This section shows how to search a set of 10 crystals of three elements for a mean nearest-neighbour distance of 2.69 Å, within 0.03 Å. The mean nearest-neighbour distance of each candidate is calculated in turn with MACE-MPA-0 in MACE 0.3.16.

We already know the mean atomic mass of all candidates. It is listed below.

\begin{tabular}{lrr}
\hline
candidate & structure & mean atomic mass (u) \\
\hline
SnPSe3 & P2\_1/c & 77.3 \\
ZnSe3C & R-3c & 62.9 \\
Ga3AsP2 & Imm2 & 57.7 \\
Mg3Zn5O8 & Pm & 33.0 \\
Ga3In5Au4 & P-43m & 130.9 \\
SrMgO2 & Pnma & 36.0 \\
YSb5O12 & R-3m & 49.4 \\
CuAu5Sn6 & P-3m1 & 146.7 \\
ZrPtGe2 & Pmma & 107.9 \\
Mg4BeSe5 & I-4 & 50.1 \\
\hline
\end{tabular}

For crystals of three elements, earlier results suggest a simple rule: where the mean atomic mass is higher, the mean nearest-neighbour distance is mostly larger as well. We let this rule guide the search.

Our starting candidate is Ga3In5Au4, whose mean nearest-neighbour distance is found to be 2.81 Å.

We are above the target, so we look for a lower mean atomic mass. The choice falls on ZrPtGe2, with 107.9 u, which gives 2.68 Å.

This crystal meets the target within the tolerance, which concludes the search.